At what biaxial strain in the (11-20) plane does the mean nearest-neighbour distance of SiC (P6_3mc) reach 1.890 Å, to within 0.001 Å? This is answered with a series of MEAM calculations in LAMMPS. No intermediate settings are available, as runs are limited to 0, +0.8, +1.6 and +2.4 %.

We start at 0 %, which gives 1.886 Å.

Because stretching a crystal usually moves its atoms apart and the current value is too low, the workflow selects +1.6 % as the next setting. It returns 1.894 Å.

Drawing a straight line through the two most recent points suggests about +0.80 %. The closest setting that can be used is +0.8 %, yielding 1.890 Å.

The result is close enough to 1.890 Å, and the search stops here after three runs.